## Memo: pressure needed to reach a target density for PbI2 (2H-MoS2 type)

To find the pressure that brings the density of PbI2 (2H-MoS2 type) to 6.31 g/cm³ (within 0.05 g/cm³), a series of PBE+D3(BJ) calculations was run in the unnamed code. Runs are available only at 0, 0.3, 1.5, 3, 5, 7.5 and 10 GPa.

A first calculation at 0 GPa returns 6.16 g/cm³. The value so far is too low. Since pressure raises the density, the next run moves to 3 GPa, which gives 7.08 g/cm³.

Drawing a straight line through the last two results puts the target near 0.49 GPa. At 0.3 GPa, the nearest setting available, the result is 6.29 g/cm³. This lies within tolerance of the target of 6.31 g/cm³, and the search ends after three runs.

Below is the complete list of runs, kept in the order they were performed.

| pressure (GPa) | density (g/cm³) |
|---|---|
| 0 | 6.16 |
| 3 | 7.08 |
| 0.3 | 6.29 |